The Fermi velocity of LaHg2 (P6/mmm) is to be brought to 4.8 ×10⁵ m/s, within 0.1 ×10⁵ m/s. The required biaxial strain in the (0001) plane is found by runs with AM05, done in Elk 10.4.9. For the structures, an earlier relaxation with PBE was used. Runs are possible only at -3, -2, -1 and 0 %.

The starting point is 0 %. There, 5.1 ×10⁵ m/s is found.

Too high a value was returned by the first run. That run had been made at an extreme setting. For this reason the remaining candidates all lie on one side, and -2 % is taken next. The result is 4.6 ×10⁵ m/s.

A straight line through the last two results points to about -1.2 %. The closest available setting, -1 %, gives 4.8 ×10⁵ m/s.

The tolerance is met, so no further runs are needed.